The aim of this search is a formation energy of 0.3594 eV/atom within 0.0500 eV/atom among 16 crystals that contain cobalt. The formation energy of each candidate was calculated individually with PBEsol in VASP. Each candidate's mean nearest-neighbour distance was already available from earlier calculations. I list them here.

| candidate | structure | mean nearest-neighbour distance (Å) |
|---|---|---|
| MnCoCu2O4 | I-4m2 | 1.9775 |
| CoAg2 | CdI2 type | 2.6917 |
| Al5CoAg | Cm | 2.5400 |
| Zn2CoO3 | Imm2 | 1.9518 |
| Al2Co3Ru3 | P-6m2 | 2.5628 |
| ScCo3B2 | P6/mmm | 2.1541 |
| KIn9Co2 | P6/mmm | 2.7671 |
| Ti2CoMo | P4/mmm | 2.6131 |
| Al8CoCu3 | C222 | 2.4598 |
| Co2SO | P-6m2 | 2.1523 |
| Co2Pb3 | P-4c2 | 2.6202 |
| ZnFeCo2Ni4 | Pmm2 | 2.4466 |
| NbCo3Ru2 | P3m1 | 2.4985 |
| CoNi2Pt | Pmm2 | 2.4950 |
| Fe2CoNi2 | R-3m | 2.4606 |
| CoReGe2 | P2_1 | 2.3885 |

Among crystals that contain cobalt, a larger mean nearest-neighbour distance has mostly gone with a higher formation energy in earlier results, and I chose candidates accordingly.

For the first candidate, ZnFeCo2Ni4, the calculation gives −0.0522 eV/atom.

Since the result falls short of the target, the next candidate has a larger mean nearest-neighbour distance. I took CoAg2 (2.6917 Å) and obtained 0.3336 eV/atom.

The search therefore ends here, with this crystal as the one sought.